Crystals of three elements: selection of a crystal with a given longitudinal speed of sound

This search concerns 10 crystals of three elements, of which one with a longitudinal speed of sound within 0.30 km/s of 11.83 km/s is to be found. Each candidate is evaluated separately in GPAW with PBEsol+D3. The mean nearest-neighbour distance of each candidate is known from earlier calculations and is listed below.

```json
[
  {"candidate": "CsNa2Bi", "structure": "Heusler", "mean nearest-neighbour distance (Å)": 3.49},
  {"candidate": "Cd3Te2Se", "structure": "I-4m2", "mean nearest-neighbour distance (Å)": 2.70},
  {"candidate": "Ga3InP4", "structure": "P-43m", "mean nearest-neighbour distance (Å)": 2.39},
  {"candidate": "Mg3ZnSe4", "structure": "P-43m", "mean nearest-neighbour distance (Å)": 2.48},
  {"candidate": "GaB3N4", "structure": "P-43m", "mean nearest-neighbour distance (Å)": 1.65},
  {"candidate": "SiGeC6", "structure": "P-4m2", "mean nearest-neighbour distance (Å)": 1.70},
  {"candidate": "GaIn3P4", "structure": "P-43m", "mean nearest-neighbour distance (Å)": 2.44},
  {"candidate": "CsGeBr3", "structure": "cubic perovskite", "mean nearest-neighbour distance (Å)": 2.95},
  {"candidate": "Ga2AsP", "structure": "P-4m2", "mean nearest-neighbour distance (Å)": 2.39},
  {"candidate": "Ba4SeS3", "structure": "Pm-3m", "mean nearest-neighbour distance (Å)": 3.18}
]
```

Earlier results for crystals of three elements show that those with a larger mean nearest-neighbour distance mostly have a lower longitudinal speed of sound. This is used to guide the choice of candidates.

1. The search begins with Mg3ZnSe4, giving 4.52 km/s.
2. To bring the value up, the next pick had a smaller mean nearest-neighbour distance. It was GaB3N4, whose mean nearest-neighbour distance was 1.65 Å, and the result was 11.75 km/s.

The target is met by GaB3N4, at 11.75 km/s. The search required two runs.